To find a crystal among 17 crystals that contain indium with a volume per atom of 22.207 Å³ (within 0.700 Å³), candidates were calculated one after another at the WC level using SIESTA.

For every candidate, the mean atomic mass was available beforehand and is given below.

```
candidate      structure  mean atomic mass (u)
In8CdFe             C222                 108.7
In2B2AsP3           Pmm2                  52.4
AlIn2SbAs2          Imm2                  88.0
ScAlGaInSe6           R3                  73.0
MgIn2As               Cm                  82.2
AlIn3Sb3N           P3m1                  93.8
AlGaIn2O6             R3                  42.2
InCd2Pd            F-43m                 111.5
GaInCu2O4          P-3m1                  47.0
Al2GaInSbAsP2         Pm                  62.1
Al3InN4            Pm-3m                  31.5
GaIn5SbAs4P           Cm                  91.4
Sc4AlGaIn2N8          Cm                  38.6
GaInN2               R3m                  53.1
InCuSe2            I-42d                  84.1
Y3InAs2Br6          Fmmm                  84.2
In2S3               R-3c                  65.2
```

Among crystals that contain indium, a higher mean atomic mass has mostly gone with a larger volume per atom in earlier results, and the choice of candidates is guided by this. A first calculation for GaInN2 gives 13.715 Å³. As the result is too low, MgIn2As was taken next because of its higher mean atomic mass, 82.2 u, and it gives 24.438 Å³. On a linear estimate, the target should be met at a mean atomic mass near 76.1 u. ScAlGaInSe6, with a mean atomic mass of 73.0 u, is the nearest of the remaining crystals and gives 23.027 Å³. A linear estimate from the last two results places the target near a mean atomic mass of 67.7 u. The closest remaining candidate is In2S3, with 65.2 u. It gives 22.423 Å³. The search therefore ends with this crystal, which is the one that was sought.